Target: a density of 6.599 g/cm³ within 0.300 g/cm³, among 15 crystals that contain nitrogen. Each candidate is calculated in turn with AM05 in VASP.

Known mean atomic mass of the candidates:

| candidate | mean atomic mass (u) |
|---|---|
| TaN (P-62m) | 97.5 |
| La3YN4 (Pm-3m) | 70.2 |
| Al2PN (P3m1) | 24.7 |
| ScAlN2 (P-4m2) | 25.0 |
| Sc3GaN4 (P-43m) | 32.6 |
| GaIn4N5 (R-3m) | 59.9 |
| Li3N (P6/mmm) | 8.7 |
| Sc2AlN3 (P3m1) | 26.5 |
| Sc2AlInN4 (Cmmm) | 36.0 |
| InN (rock salt) | 64.4 |
| AlGaSbN (Pmm2) | 58.1 |
| InB2PN2 (I-4m2) | 32.6 |
| ZrTaCN (R3m) | 74.5 |
| InTlN2 (Cm) | 86.8 |
| YAlInN3 (P3m1) | 45.5 |

Among crystals that contain nitrogen, those with a higher mean atomic mass have mostly had a higher density in earlier results, and the choice of candidates follows this. First candidate: ZrTaCN, giving 10.856 g/cm³. To bring the value down, YAlInN3 with a lower mean atomic mass (45.5 u) is calculated next: 6.440 g/cm³. With the result inside the tolerance of the target, this crystal is the one sought. The search took two runs.